### Which of the crystals of space group Cm that contain nitrogen has the desired formation energy?

The question is which of 10 crystals of space group Cm that contain nitrogen has a formation energy of -0.9066 eV/atom, within 0.0500 eV/atom. The formation energy was calculated for one candidate at a time, with PBE in Quantum ESPRESSO.

The volume per atom of each candidate is known from earlier calculations and is listed below.

\begin{tabular}{lr}
\hline
candidate & volume per atom (Å³) \\
\hline
Ga2InN3 & 13.1 \\
ZrTa2CN2 & 12.4 \\
Zr3Hf3CN5 & 12.1 \\
Al2In4P3N3 & 18.8 \\
SiGeN2O & 13.1 \\
ScAl2GaIn2N6 & 13.1 \\
AlIn5N6 & 15.0 \\
Sc4AlInN6 & 11.3 \\
TiTa2CN2 & 11.4 \\
TaNb2N3 & 10.9 \\
\hline
\end{tabular}

For crystals of space group Cm that contain nitrogen, previous results indicate that the volume per atom and the formation energy tend to rise together: where the volume per atom is larger, the formation energy is mostly higher as well. This informs the order of candidates.

Starting with AlIn5N6, the result is -0.1118 eV/atom. The value is too high. Moving to a smaller volume per atom, the next candidate was TiTa2CN2, with 11.4 Å³, and it gave -0.9190 eV/atom. This crystal is accordingly the one that was being looked for, and no further candidates need to be examined.